Which biaxial strain in the (001) plane gives La2Lu2N3F3 (Pm) a volume per atom of 15.121 Å³, to within 0.030 Å³? Runs with PBEsol in VASP settle the question. Only the settings -2, -1, 0, +1 and +2 % are available for runs.

The search begins at 0 %, which gives 15.408 Å³.

The current value is too high. From physics we know that stretching a crystal usually gives it more volume, so -2 % is the sensible next choice. It yields 15.112 Å³. This lies within the tolerance, so the search stops.